Aim of this experiment: find the biaxial strain in the (0001) plane that brings the strain normal to the plane of C (P6_3/mmc) to 0.072 % (tolerance 0.006 %). Method: PBEsol, as implemented in ABINIT. The runs can only be carried out at the following settings: -2, -1, +1 and +2 %.

At -1 %, the first calculation gives 0.033 %. Known from physics: a crystal that is stretched in a plane usually gets thinner across it. With the current value too low, the search moves to -2 % and obtains 0.068 %. The result is within the tolerance, which completes the search. In total we made two runs.